Target: a Fermi velocity of 11.486 ×10⁵ m/s, within 0.300 ×10⁵ m/s, for one of 12 crystals of two elements. Calculations are done one at a time with LDA in VASP. Earlier calculations give the volume per atom of each candidate:

```
candidate   structure  volume per atom (Å³)
Cr3Te           Fm-3m                  12.9
Pt3Sn      Cu3Au type                  15.9
AuPt             R-3m                  15.7
ScS         rock salt                  16.7
TiPt3      Cu3Au type                  14.6
PtS         rock salt                  15.2
IrSn2        fluorite                  21.0
Fe3Sn           Fm-3m                  12.4
CoPd             R-3m                  12.4
AuSn        NiAs type                  22.0
Ti2Pd          I4/mmm                  15.1
TiGa           P4/mmm                  14.6
```

Among crystals of two elements, a larger volume per atom mostly goes with a higher Fermi velocity, according to earlier results. The choice follows this. For AuPt, taken first, the Fermi velocity is 6.397 ×10⁵ m/s. The result lies below the target. The next candidate therefore has a larger volume per atom: AuSn, at 22.0 Å³, which gives 11.413 ×10⁵ m/s. That matches. Search done after two runs.